We sought, among 17 crystals that contain oxygen, a crystal with a shear modulus of 27 GPa to within 3 GPa. Candidates were calculated one after another with MACE-MPA-0 using MACE 0.3.16. Values of the formation energy from earlier calculations are collected for all candidates in the following table.

```
candidate	structure	formation energy (eV/atom)
HfTiSiSnO8	Pmmm	-2.7157
InCuSn2O6	R3	-1.4970
Mg4SiGeSn2O12	R3	-2.3320
Ti4AlInO2	P-6m2	-1.4408
Mg8ZnCdO10	P2/m	-2.5004
HfNb3O8	Cmmm	-2.8380
TaAsP4O10	Pc	-1.8367
Zn2CdO3	P6_3mc	-1.3924
Zn4SiGeO8	I-4	-1.9362
Sr6SnPbO2	Fm-3m	-1.5407
KNaPd4O6	R3m	-0.8911
YInO3	R32	-2.6723
BaSrTiNbO6	P4/nmm	-3.0911
Sr2TiPbO6	Fm-3m	-2.5198
ScTlCu2O4	P-3m1	-1.5986
SiO2	rutile	-2.7758
CsRbK2Nb4O12	I4/mmm	-2.5007
```

Among crystals that contain oxygen, a higher formation energy has mostly been found together with a lower shear modulus in earlier results, and the selection of candidates was guided accordingly. We began with Ti4AlInO2, for which the shear modulus is 70 GPa. The value lies above the target. The next candidate, KNaPd4O6, has a higher formation energy of -0.8911 eV/atom and gives 15 GPa. To raise the result, we selected a crystal with a lower formation energy: Zn2CdO3, at -1.3924 eV/atom. Its calculation yields 30 GPa. As this value matches the target within the tolerance, the search ends with this crystal, after three runs in total.